# Selecting from crystals of space group Amm2 by effective hole mass

Which of 10 crystals of space group Amm2 has an effective hole mass of 0.286 mₑ, within 0.050 mₑ? To answer this, we calculate the effective hole mass with PBEsol in GPAW, one candidate at a time. The crystal structures were relaxed beforehand with PBE, a different method from the one used for these values. The table below lists the band gap of each candidate, taken from earlier calculations.

```
candidate	band gap (eV)
YTaPb2O6	2.72
ScNbPb2O6	2.76
TiGeO3	2.05
Li2TaNbO6	3.33
MgCd3S4	1.31
Al4SbAs2P	0.62
Mg2Cd2Te3Se	1.03
ZnBe3O4	3.43
MgCd3Te4	0.83
SrTi2SnO6	1.80
```

Since earlier results for crystals of space group Amm2 show that a larger band gap mostly goes with a larger effective hole mass, we can use the band gap to guide the choice. First we calculate MgCd3S4 and obtain 0.383 mₑ. Too high. Mg2Cd2Te3Se, with a smaller band gap of 1.03 eV, comes next. It yields 0.266 mₑ. This crystal therefore meets the target, and the search stops after two runs.